# A crystal with a set band gap among crystals of space group P3m1 that contain oxygen

Search among 12 crystals of space group P3m1 that contain oxygen for a band gap of 2.49 eV within 0.10 eV, calculating one candidate at a time with PBE in SIESTA 5.4.2. Earlier calculations give the formation energy of each candidate:

| candidate | formation energy (eV/atom) |
|---|---|
| MgZnCu2O4 | -1.22 |
| Zn5GeO6 | -1.43 |
| NbWCO | -0.58 |
| Zn5CdO6 | -1.49 |
| MgBe3O4 | -2.51 |
| Zn5CoO6 | -1.33 |
| Zn4SO3 | -1.24 |
| Y3ScO6 | -3.57 |
| MgZnGe2O4 | -1.37 |
| MgZn5O6 | -1.78 |
| AlGaCO | -0.74 |
| Nb2CO | -0.89 |

Among crystals of space group P3m1 that contain oxygen, a higher formation energy has mostly gone with a smaller band gap in earlier results. The choice follows this.

Start with MgZnCu2O4. Its band gap is 0.00 eV.

The result is too low, so MgBe3O4 follows, its formation energy lower at -2.51 eV/atom. Result 4.56 eV.

The last two results, joined by a straight line, reach the target at a formation energy of approximately -1.92 eV/atom. The next candidate is therefore MgZn5O6 (-1.78 eV/atom), giving 1.15 eV.

The search stops here. Judging by the results so far and the rule that guided the search, the wanted crystal has a formation energy between -2.51 eV/atom and -1.78 eV/atom. None of the candidates not yet tried is in that range. The closest so far is MgZn5O6, with 1.15 eV.